For 11 crystals of space group F-43m, the Fermi velocity is not yet known. The crystal that reaches 10.530 ×10⁵ m/s, within 0.300 ×10⁵ m/s, is located by calculating the candidates successively with PBEsol in GPAW.

Earlier calculations provide the mean nearest-neighbour distance for every candidate. These values are given in the following table.

| candidate | mean nearest-neighbour distance (Å) |
|---|---|
| LiNiRhBi | 2.69 |
| LiZnAuSn | 2.82 |
| MnNiRuGe | 2.54 |
| LiInAgPd | 2.76 |
| AlNiCuPt | 2.55 |
| CoNi2Mo | 2.46 |
| FePd2Pt | 2.65 |
| NiCuAuSn | 2.70 |
| MnAgPtSn | 2.78 |
| MgZrZnRu | 2.77 |
| BeFeNiSi | 2.32 |

Within crystals of space group F-43m, earlier calculations show that a higher Fermi velocity mostly accompanies a larger mean nearest-neighbour distance. Candidates are chosen with this in mind.

Starting with AlNiCuPt, one obtains a Fermi velocity of 6.540 ×10⁵ m/s. Being too low, this result points to a crystal with a larger mean nearest-neighbour distance. The choice falls on LiInAgPd (2.76 Å), which yields 10.616 ×10⁵ m/s. The search thus ends with this crystal, whose value matches the target of 10.530 ×10⁵ m/s within the tolerance.